# Search across point defects in crystals that contain nitrogen for a given substitution energy

This workflow searches 11 point defects in crystals that contain nitrogen for a substitution energy of -1.580 eV, accepting results within 0.300 eV. Each candidate is calculated in turn with LDA in VASP 6.6.1. Each candidate's change in volume per atom has already been calculated. The values are summarised in the table below.

```
candidate  crystal structure                      defect  change in volume (%)
V3Bi3N8                   Pm  Ge-doped, cell of 28 atoms                -5.573
WMo3N4                 P-6m2   O-doped, cell of 32 atoms                 0.253
TaNbN2                  Pmm2   C-doped, cell of 32 atoms                 0.259
ScAl5N6                   R3  Pb-doped, cell of 48 atoms                 1.671
ZnGeN2                   R3m   C-doped, cell of 28 atoms                -0.175
Al5BP2N4                P3m1   S-doped, cell of 48 atoms                -0.146
Ga2PN                  P-4m2   O-doped, cell of 32 atoms                 0.680
ZrHfN2                 P-6m2   P-doped, cell of 36 atoms                 2.872
GaIn2N3                 P3m1  Hg-doped, cell of 36 atoms                 1.844
ZrHfTiN3                P3m1  Bi-doped, cell of 24 atoms                 3.748
Sc2VN3                 P-3m1  Ti-doped, cell of 24 atoms                 0.946
```

The choice of candidate is guided by earlier results for point defects in crystals that contain nitrogen: in these, the change in volume per atom and substitution energy mostly rise together, so a larger change in volume per atom points to a higher substitution energy. First, C-doped TaNbN2 is calculated, giving 2.306 eV. As the value exceeds the target, a crystal with a smaller change in volume per atom is chosen next. This is C-doped ZnGeN2, at -0.175 %, and the result is 1.776 eV. Too high. The next choice is Ge-doped V3Bi3N8, whose change in volume per atom of -5.573 % is smaller, and it yields -1.380 eV. This is the crystal the search was looking for, so it ends here.